This search looks for the thickness of a hydrogen-capped film with (010) faces at which the ionisation energy of Si7Sn (Cmm2) equals 4.42 eV, with a tolerance of 0.02 eV. The calculations are done with PBEsol in VASP 6.6.1. Results can be obtained at 4.8, 9.5, 14.3 and 19 Å, but not at intermediate settings.

The search begins at 14.3 Å, which gives 4.30 eV. A second point is needed, as the first is too low and says nothing about the trend. At 4.8 Å the value is 4.73 eV.

Between 4.8 Å and 14.3 Å the value crosses the target. A run at 9.5 Å, within that interval, gives 4.43 eV. The target was 4.42 eV. This result is within the tolerance, so no further run is needed.